Which of 15 crystals that contain platinum has a density of 14.793 g/cm³, within 0.500 g/cm³? I worked through them one at a time with r2SCAN+SOC calculations in the unnamed code. I started from the mean atomic mass, which is known for all candidates:

```
candidate	mean atomic mass (u)
PtTeSe (P3m1)	133.9
LiPt8 (I4/mmm)	174.2
AgPt (Pmmn)	151.5
Ta2Al3Pt (R-3m)	106.3
MgGa3Pt (I4mm)	85.7
CsRbPtCl6 (F-43m)	69.6
AgPtW3Mo3 (Pmmm)	142.8
AgPtBi2 (P-3m1)	180.2
TiZnPt2 (Heusler)	125.9
Ti2AlPt (P3m1)	79.4
Au3Pt (I4/mmm)	196.5
AlPt3 (I4/mcm)	153.1
PtRh3 (I4/mmm)	126.0
AuPt7 (Fm-3m)	195.3
Mg2Pt (I4/mcm)	81.2
```

In earlier results for crystals that contain platinum, the ones with a higher mean atomic mass mostly had a higher density, which is what I used here. I started with AuPt7, which gives 20.878 g/cm³. Since the value is too high, the next choice is AgPt, whose mean atomic mass is lower at 151.5 u. The result is 15.538 g/cm³. Linearly, the last two results point to a mean atomic mass of about 145.4 u. The nearest remaining crystal is AgPtW3Mo3 with 142.8 u. It comes out at 15.172 g/cm³. So this crystal is the answer, after three runs.